Which of 14 crystals that contain antimony has a maximum zone-centre phonon frequency without LO shift of 711.31 cm⁻¹, within 20.00 cm⁻¹? The maximum zone-centre phonon frequency without LO shift is calculated with PBE+D3(BJ) in CP2K 2026.2, one candidate at a time.

The following values of volume per atom come from earlier calculations on the candidates.

```
candidate,structure,volume per atom (Å³)
Cd2SbCl,R3m,33.203
Al5Sb3As2,I-4m2,26.585
In4Sb3As,P-4m2,33.740
BiSbSe3,R3m,27.363
InBSbP,R3m,21.879
Bi2Sb2Te3Se3,Pm,30.092
In2CuSbS2,I-4m2,25.435
InTlSbN,P3m1,23.874
CuSbCl4,P2/m,24.639
In4SbAsP2,P-4m2,28.801
SnSb,rock salt,28.859
AlB2SbP2,P3m1,16.568
In2SbN,P-4m2,24.258
Al2GaSb2As,P3m1,27.236
```

In earlier results for crystals that contain antimony, those whose volume per atom is larger mostly have a lower maximum zone-centre phonon frequency without LO shift. The selection follows this rule, restricted to crystals that contain antimony.

In2CuSbS2 comes first and gives 283.17 cm⁻¹.

The next candidate, AlB2SbP2, has a smaller volume per atom of 16.568 Å³ and gives 717.00 cm⁻¹.

This crystal is the one sought, and the search ends after two runs.